Which of 14 crystals of three elements has a degree of spin polarisation near the Fermi level of 22 %, within 3 %? The degree of spin polarisation near the Fermi level is calculated for one candidate at a time with AM05 in Quantum ESPRESSO 7.5. Before these calculations, all structures were relaxed with PBE.

The table below lists the mean atomic mass already known for each candidate.

| candidate | structure | mean atomic mass (u) |
|---|---|---|
| FeCoB2 | Pmn2_1 | 34 |
| CoNiSi2 | Pmm2 | 43 |
| Co6WMo | P-6m2 | 79 |
| TaCoMo | P3m1 | 112 |
| LaMnCu | Imma | 86 |
| Fe2Ni3Pt2 | I4/mmm | 97 |
| MnFePt6 | P4/mmm | 160 |
| Fe3CoB4 | Imm2 | 34 |
| NbRuO4 | Cmmm | 43 |
| TaCoRe | P3m1 | 142 |
| YTiO3 | P3m1 | 37 |
| Fe2Pd3Pt2 | I4/mmm | 117 |
| Fe2CoPd | P4/mmm | 69 |
| TiTaCo | P3m1 | 96 |

In earlier results for crystals of three elements, the degree of spin polarisation near the Fermi level is mostly lower when the mean atomic mass is higher. This is used to choose the next candidate. For Fe2Ni3Pt2, the first candidate, the degree of spin polarisation near the Fermi level comes out as 10 %. This is too low, so the next candidate has a lower mean atomic mass: Co6WMo, with 79 u. It gives 4 %. The result for Co6WMo moved away from the target, against the rule of thumb. Mean atomic mass alone does not decide the outcome. The search continues. To bring the value up, CoNiSi2 is taken next, with a lower mean atomic mass of 43 u. It gives 23 %. This is the crystal that was looked for, after three runs.